Calculations with PBE+D3(BJ) in VASP 6.6.1 serve to locate the biaxial strain in the (0001) plane at which Zn3In2S6 (P3m1) reaches a volume per atom of 21.887 Å³, within 0.040 Å³. Runs are possible at 0, +1.2, +2.4 and +3.6 % only, so the answer has to be one of these settings.

With the setting at +1.2 %, the first result is 21.629 Å³. The value so far is too low. Since stretching a crystal usually gives it more volume, the next setting is +3.6 %, which gives 22.128 Å³. A straight line through the last two runs reaches the target at about +2.4 %. The nearest available setting is +2.4 %, which gives 21.897 Å³. That result lies close enough to 21.887 Å³, so no further run is needed.